The target is a mean nearest-neighbour distance of 2.5184 Å for ZnSe (zinc blende), to within 0.0100 Å. Runs with PBE in Quantum ESPRESSO 7.5 at different values of the share of Zn replaced by Hg are used to locate it. We were able to run the calculations at 0, 25, 50, 75 and 100 %, and at no other settings.

At 75 %, the starting point, the result is 2.5810 Å. This is too high, and a single run does not show which way to go. A second run at 100 % gives 2.7129 Å. The direction was wrong. Turning to the other side, a run at 25 % gives 2.5192 Å. This is within the tolerance of the target, so the search ends here.